# A wanted ionisation energy among films that contain germanium

Among 12 films that contain germanium, I want one whose ionisation energy is 4.22 eV, within 0.10 eV. I run PBEsol in VASP, one candidate after another.

Known mean nearest-neighbour distances of the candidates, from earlier calculations:

| candidate | crystal structure | film | mean nearest-neighbour distance (Å) |
|---|---|---|---|
| GeO2(001) | rutile | 5.8 Å | 1.7990 |
| HfGeO4(100) | I-4m2 | 7.7 Å | 1.8660 |
| ZnGeN2(010) | P2_1/c | 9.6 Å | 1.8610 |
| SiGeO4(010) | Cmmm | 12.3 Å | 1.7973 |
| SiGeN2O(010) | Cc | 5.6 Å | 1.6757 |
| GeTe(100) | rock salt | 12.0 Å | 2.7517 |
| Si4GeC(010) | Imm2 | 3.6 Å | 2.0665 |
| Tl2FeGeTe4(100) | I-42m | 8.2 Å | 2.7829 |
| Li2GeO3(100) | Cmc2_1 | 9.6 Å | 1.7968 |
| MgGeO3(100) | C2/m | 18.5 Å | 1.8099 |
| GeSn2N4(010) | P2_1/m | 8.3 Å | 1.9004 |
| GeSnO4(100) | Cmmm | 9.7 Å | 1.9103 |

For films that contain germanium, I know from earlier results that the ionisation energy is mostly lower when the mean nearest-neighbour distance is larger. I pick candidates accordingly. GeO2(001) comes first. It gives 8.20 eV. That is above the target. Next is GeTe(100), with a larger mean nearest-neighbour distance of 2.7517 Å. Result: 4.21 eV. That matches 4.22 eV, so the search ends here.